For ScH2 (fluorite), we search for the biaxial strain in the (001) plane that gives a density of 2.938 g/cm³ within 0.007 g/cm³, using PET-OMAD-S in UPET. Runs exist only at the following settings: 0, +1, +2 and +3 %.

Starting at 0 %, the calculation gives 2.958 g/cm³. The current value is too high, and stretching a crystal usually lowers its density. The search therefore continues with +2 %, where it finds 2.891 g/cm³. A straight line through the last two runs reaches the target at about +0.6 %. The nearest available setting is +1 %, which gives 2.924 g/cm³. Between 0 % and +1 % the result passes the target of 2.938 g/cm³, but both values stay outside the tolerance and no further setting is available. The best result is 2.924 g/cm³, at +1 %. A straight line through the two results reaches the target at about +0.6 %.